## The biaxial strain in the (10-10) plane that gives Li3N (P6/mmm) a chosen volume per atom

For Li3N (P6/mmm), the aim is to locate the biaxial strain in the (10-10) plane at which the volume per atom equals 10.98 Å³ within 0.06 Å³. The runs below were done with PBEsol in VASP 6.6.1. Calculations for this entry are available only at -3, -1.5, 0, +1.5 and +3 %.

The search begins at 0 %, where the result is 10.86 Å³.

The value so far is too low, and since stretching a crystal usually gives it more volume, the next setting to try is +1.5 %, which gives 11.14 Å³.

The search ends without a setting inside the tolerance. The target of 10.98 Å³ lies between the results for 0 % and +1.5 %, which are neighbours among the available settings, but both miss it. The closest is 0 %, with 10.86 Å³. Interpolating linearly between them places the target at roughly +0.6 %.